To find which of 10 crystals that contain zinc reaches a mean nearest-neighbour distance of 2.403 Å within 0.030 Å, calculations with r2SCAN in the unnamed code are made candidate by candidate. Each candidate's mean atomic mass is known beforehand and appears in the table below.

| candidate | mean atomic mass (u) |
|---|---|
| ZnAl2SiO6 (P4/mmm) | 24.3 |
| Zn3PbS4 (P3m1) | 66.4 |
| Zn3Al (Cu3Au type) | 55.8 |
| Zr2TiZn (P4/mmm) | 73.9 |
| MgZn2Ge3O6 (P3m1) | 39.1 |
| MgZnTe2 (R3m) | 86.2 |
| Zn5Te3S2 (R3m) | 77.4 |
| Ba2ZnAsN (P2_1/m) | 85.8 |
| ZnCdO2 (Pmn2_1) | 52.4 |
| MgZnGe2O6 (R3) | 33.1 |

Since earlier results for crystals that contain zinc show a higher mean atomic mass mostly going with a larger mean nearest-neighbour distance, the candidates are chosen accordingly.

The first candidate is MgZnTe2, and its mean nearest-neighbour distance comes out as 2.688 Å. Next, because the value is too high, comes Zn3PbS4, whose mean atomic mass of 66.4 u is lower. Its result is 2.392 Å. Since this is within the tolerance of the target value, this crystal is the one that was looked for, found after two runs.